# Matching a set transverse speed of sound within crystals of space group P3m1

The aim is to find, among 17 crystals of space group P3m1, one with a transverse speed of sound of 2.16 km/s, within 0.10 km/s. Candidates are calculated one by one with PET-OMAD-S in UPET.

The table lists the mean nearest-neighbour distance of every candidate, taken from earlier calculations.

```
candidate   mean nearest-neighbour distance (Å)
Zn4Te2SeS                                2.4659
Si5Sn                                    2.3852
Ga2PN                                    2.0638
ZrNb3Al2C2                               2.3570
Al3GaPN3                                 1.9632
Al3AsP2                                  2.3815
NbMo2CN2                                 2.1637
PdPtSbAs                                 2.6575
Cu2TeS                                   2.3188
Ge2SnSe2S                                2.6904
TaWC                                     2.1378
ZrHf2C2N                                 2.2798
TaVN                                     2.0536
In4B2Sb3P3                               2.3841
TaGaC2                                   2.0216
ZrHf3Al2C2                               2.4364
AlGa4InN6                                1.9489
```

For crystals of space group P3m1, previous results link a larger mean nearest-neighbour distance to a lower transverse speed of sound in most cases, which informs the next choice. For TaWC, the first candidate, the transverse speed of sound comes out as 2.73 km/s. This is too high, so the next candidate has a larger mean nearest-neighbour distance: ZrHf2C2N, with 2.2798 Å. It gives 3.83 km/s. ZrHf2C2N does not follow the rule of thumb: its result moved away from the target. Other factors besides mean nearest-neighbour distance play a part. To bring the value down, PdPtSbAs is taken next, with a larger mean nearest-neighbour distance of 2.6575 Å. It gives 1.28 km/s. A linear estimate from the last two results gives a mean nearest-neighbour distance of about 2.5272 Å. The closest remaining candidate is Zn4Te2SeS (2.4659 Å), which yields 2.17 km/s. The target value 2.16 km/s is met by this crystal, and the search stops.